Calculations with SevenNet-l3i5 in SevenNet determine the Young's modulus of 9 crystals of space group P3m1, one at a time, until one comes to 21 GPa, within 4 GPa. Earlier calculations provide the mean nearest-neighbour distance of all candidates. They are listed here.

| candidate | mean nearest-neighbour distance (Å) |
|---|---|
| Si7Sn5 | 2.522 |
| GaCuSO | 2.123 |
| Ga3AsP2 | 2.396 |
| Cd6TeSe2S3 | 2.622 |
| HfTiTaN3 | 2.181 |
| MgZn3Se4 | 2.498 |
| In3SbAsP | 2.667 |
| TiNbAl2Co8 | 2.420 |
| CuAgSn3 | 2.797 |

Among crystals of space group P3m1, a larger mean nearest-neighbour distance has mostly gone with a lower Young's modulus in earlier results. The search uses this to pick the next candidate. The first candidate is Si7Sn5, with a Young's modulus of 69 GPa. This is too high, so a crystal with a larger mean nearest-neighbour distance is next: In3SbAsP, at 2.667 Å. It gives 52 GPa. With the value too high, the next candidate is CuAgSn3, with a larger mean nearest-neighbour distance (2.797 Å). It yields 22 GPa. This crystal meets the target of 21 GPa, so the search stops here.